Task: find which of 11 crystals of space group R3m that contain nitrogen has a basal-plane Drude plasma energy of 4.174 eV, within 0.100 eV. Basal-plane Drude plasma energy calculated one candidate at a time with r2SCAN in the unnamed plane-wave code. Volume per atom for each candidate, from earlier calculations:

```json
[
  {"candidate": "Zr2CN", "volume per atom (Å³)": 15.80},
  {"candidate": "ZrTaCN", "volume per atom (Å³)": 11.66},
  {"candidate": "TaMoCN", "volume per atom (Å³)": 10.83},
  {"candidate": "Ti2InN", "volume per atom (Å³)": 14.31},
  {"candidate": "VWCN", "volume per atom (Å³)": 9.77},
  {"candidate": "ZrNbCN", "volume per atom (Å³)": 11.74},
  {"candidate": "AlInSbN", "volume per atom (Å³)": 21.59},
  {"candidate": "TiVCN", "volume per atom (Å³)": 9.25},
  {"candidate": "Hf2CN", "volume per atom (Å³)": 15.16},
  {"candidate": "In2AsN", "volume per atom (Å³)": 21.50},
  {"candidate": "NbVCN", "volume per atom (Å³)": 9.99}
]
```

Guide for the search: in earlier results for crystals of space group R3m that contain nitrogen, basal-plane Drude plasma energy mostly falls as volume per atom rises, a larger volume per atom going with a lower basal-plane Drude plasma energy.

Start with Zr2CN: 3.834 eV. This is too low, so the next candidate has a smaller volume per atom: Hf2CN, with 15.16 Å³. It gives 4.147 eV. That meets the target of 4.174 eV, so this crystal is the one looked for. Stopped after two runs.